Finding the biaxial strain in the (110) plane that gives FeNi (P4/nmm) a target volume per atom

The target is a volume per atom of 11.16 Å³ for FeNi (P4/nmm), with a tolerance of 0.01 Å³. We vary the biaxial strain in the (110) plane and compute each setting with PBE in VASP 6.6.1. Runs are possible only at -2, -1, 0, +1 and +2 %, and the search therefore stays within this set.

We begin with a run at +2 %. It gives 11.38 Å³. The current value is too high. Since stretching a crystal usually gives it more volume, the search moves to +1 %, which gives 11.34 Å³. The direction is right and the step too small. We run next at -1 %, which yields 11.22 Å³. A straight line through the two latest runs points to about -2.0 %. The closest available setting, -2 %, returns 11.16 Å³. This is close enough to the target of 11.16 Å³, and the protocol ends after four runs.